# Solution: choosing one of the phosphorus-doped crystals that contain sulfur by its substitution energy

I want to find, among 10 phosphorus-doped crystals that contain sulfur, one with a substitution energy of 0.90 eV within 0.04 eV. Each candidate is calculated separately with PET-OMAD-S+D3(BJ) in UPET.

From earlier calculations, the candidates have the following changes in volume per atom.

| candidate | crystal structure | defect | change in volume (%) |
|---|---|---|---|
| WMoSeS3 | Pm | P-doped, cell of 24 atoms | -0.9 |
| W4SeS7 | P3m1 | P-doped, cell of 48 atoms | -0.4 |
| Zn3Hg2S5 | R3m | P-doped, cell of 30 atoms | 0.1 |
| Mo2SeS3 | P3m1 | P-doped, cell of 24 atoms | -0.2 |
| Sb2Te2S | P3m1 | P-doped, cell of 45 atoms | -0.7 |
| MgZn5Te3S3 | P3m1 | P-doped, cell of 36 atoms | 0.1 |
| WSeS | P3m1 | P-doped, cell of 48 atoms | -0.1 |
| WMo3S8 | Pmm2 | P-doped, cell of 24 atoms | -0.2 |
| Hg4Te3S | P-43m | P-doped, cell of 32 atoms | -2.3 |
| WS2 | P6_3/mmc | P-doped, cell of 24 atoms | 0.0 |

Earlier results for phosphorus-doped crystals that contain sulfur show that those with a larger change in volume per atom mostly have a higher substitution energy. I use this to choose the next candidate.

I begin with P-doped Hg4Te3S and get a substitution energy of 0.70 eV. To bring the value up I need a larger change in volume per atom, so I calculate P-doped WMoSeS3 (-0.9 %) and find 0.92 eV. This crystal meets the requirement, and the search ends.